Determination of the biaxial strain in the (001) plane that yields a prescribed volume per atom in Sr2TiRuO6 (P4/mmm)

For Sr2TiRuO6 (P4/mmm), the biaxial strain in the (001) plane giving a volume per atom of 12.476 Å³ within 0.010 Å³ is searched for, using SevenNet-l3i5 as implemented in SevenNet. The settings considered here are restricted to -0.5, 0, +0.5 and +1 %.

At 0 %, a value of 12.397 Å³ is obtained. It is known that stretching a crystal usually gives it more volume. With the current value too low, the calculation was therefore repeated at +1 %, which yielded 12.559 Å³. From a straight line through the two most recent results, the target is expected at about +0.49 %. The run is made at +0.5 %, the nearest available setting, and gives 12.477 Å³. The result is therefore sufficiently close to the target of 12.476 Å³, and no further runs were needed.